Target: an effective electron mass of 0.50 mₑ, within 0.04 mₑ. Candidates: 13 crystals of four elements. Each is calculated in turn with r2SCAN in the unnamed plane-wave code.

Earlier calculations give the minimum direct gap for every candidate. The table lists them.

```
candidate,structure,minimum direct gap (eV)
SiGe3Sn2N8,Cm,1.612
Zn3Be2SeS4,I-4m2,3.345
Na2La2Si3O10,I4/mmm,4.333
Zn3HgSe2S2,P3m1,1.182
TiSnPb2O6,P4mm,2.744
MgSc2GeO6,P2_1/c,5.056
LaYAl2O6,Imm2,4.673
NaZn2AlTe4,I-42m,1.718
Mg2ZrTiO6,P4/mmm,1.717
LiAl2AgSe4,I-4,2.704
MgZn2CdO4,Amm2,1.167
SiGeSnN4,Cm,1.613
Ba2Sr2P2O,I4/mmm,0.932
```

The choice of candidates relies on earlier results for crystals of four elements. There, the effective electron mass mostly rises with the minimum direct gap. Those with a larger minimum direct gap mostly have a larger effective electron mass.

1. SiGe3Sn2N8 is calculated first. It gives 0.19 mₑ.
2. The result falls short. The search moves to a larger minimum direct gap. The candidate is LiAl2AgSe4, at 2.704 eV. The result is 0.21 mₑ.
3. The last result is too low. A crystal with a larger minimum direct gap is next. This is Zn3Be2SeS4, with a minimum direct gap of 3.345 eV. It gives 0.47 mₑ.

This is the crystal looked for. The search concludes.